# Tuning the maximum zone-centre phonon frequency without LO shift of Si (diamond) through the biaxial strain in the (110) plane

Which biaxial strain in the (110) plane puts the maximum zone-centre phonon frequency without LO shift of Si (diamond) at 513.88 cm⁻¹, allowing 0.60 cm⁻¹ either way? Runs with SCC-DFTB in DFTB+ provide the answer. The calculations could be run only at -1.6, -0.8, 0, +0.8 and +1.6 %.

A first run at 0 % returns 505.38 cm⁻¹. The result lies below the target. A second run, at -0.8 %, is needed to find the direction. It yields 509.63 cm⁻¹. By a linear estimate, the target lies near -1.60 %. The next run uses the closest setting, -1.6 %. It returns 513.63 cm⁻¹. This result is close enough to the target of 513.88 cm⁻¹. The search is over after three runs.

The table that follows sums up the runs, from first to last.

| strain (%) | max. phonon at Γ, no LO shift (cm⁻¹) |
|---|---|
| 0 | 505.38 |
| -0.8 | 509.63 |
| -1.6 | 513.63 |